Which of the crystals of four elements has the required minimum direct gap?

Here we search 10 crystals of four elements for a minimum direct gap of 0.592 eV, allowing 0.050 eV either way. Every calculation is an rVV10 run in the unnamed plane-wave code, made for one candidate before moving on. Earlier calculations have provided the volume per atom for every candidate. These are collected in the following table.

| candidate | structure | volume per atom (Å³) |
|---|---|---|
| Al2GaB3N6 | P-6m2 | 12.807 |
| Ge6Sn2Te3Se5 | Pm | 27.844 |
| Ge4Sn4TeSe7 | Pm | 27.665 |
| PtGeSe2S2 | P2/m | 21.391 |
| Hf3TiSe3S5 | P3m1 | 23.109 |
| WMoTeS3 | P2_1/m | 20.738 |
| Sr2TiSnO6 | P4/mmm | 13.118 |
| Ge3SnTe2Se2 | Pm | 28.460 |
| ZnGeSn2O4 | P4/nmm | 16.308 |
| WMoTe3S | P3m1 | 24.324 |

In earlier results for crystals of four elements, those with a larger volume per atom have mostly had a smaller minimum direct gap, so we choose candidates with this in mind. The search opens with WMoTe3S, which gives 0.662 eV. That is too high, so we turn to a crystal with a larger volume per atom: Ge4Sn4TeSe7, whose volume per atom is 27.665 Å³. It gives 0.707 eV. The result for Ge4Sn4TeSe7 moved away from the target, against the rule of thumb, so the volume per atom is not all that counts. The search goes on. Since the value is too high, we choose Ge3SnTe2Se2, with a larger volume per atom of 28.460 Å³, and obtain 0.637 eV. With this result we have found the crystal sought, and the search ends.